Finding the biaxial strain in the (0001) plane for a set density in Ga4Te3S (P3m1)

The task is to find the biaxial strain in the (0001) plane that brings the density of Ga4Te3S (P3m1) to 5.420 g/cm³, within 0.010 g/cm³. Each run uses PET-OMat-S+D3(BJ) in UPET. Runs are possible at -3, -2, -1 and 0 % only.

The first run, at −1 %, gives 5.255 g/cm³. So far the result is too low, and stretching a crystal usually lowers its density. The next run therefore uses −2 % and yields 5.336 g/cm³. A straight line through the two latest results meets the target near −3.0 %. The closest available setting is −3 %, which gives 5.423 g/cm³. This meets the target of 5.420 g/cm³ within the tolerance, so no further run follows.